# Screening of crystals that contain nitrogen for a target band gap

For 10 crystals that contain nitrogen, the band gap is computed one by one with PBE using FLEUR MaX-R8.1, until a value of 2.53 eV within 0.10 eV is found. Structural relaxation was carried out in advance with PBEsol.

Known values of the mean atomic mass are given for all candidates in the following table.

| candidate | structure | mean atomic mass (u) |
|---|---|---|
| Ta2Nb2CN3 | C2/m | 75.22 |
| ZrHf2C2N | P-3m1 | 81.04 |
| Al2InN3 | P-3m1 | 35.13 |
| MoSiN2 | P6_3/mmc | 38.01 |
| NaSi2N3 | Cmc2_1 | 20.20 |
| Al2InN3 | P6_3mc | 35.13 |
| LaAl2N3 | P-3m1 | 39.15 |
| InAlN2 | P-4m2 | 42.45 |
| YIn3N4 | Pm-3m | 61.17 |
| YScGaN3 | Cmmm | 40.93 |

For crystals that contain nitrogen, a smaller band gap has mostly been found together with a higher mean atomic mass in earlier results, and candidates are chosen on this basis.

A first calculation is made for MoSiN2, giving 0.00 eV.

As the value lies below the target, NaSi2N3 is selected, having a lower mean atomic mass of 20.20 u. It gives 4.32 eV.

The value exceeds the target. Next, Al2InN3 (P-3m1) is chosen for its higher mean atomic mass (35.13 u), and 2.59 eV is obtained.

This crystal is accordingly taken as the one that was looked for, and no further crystals are examined.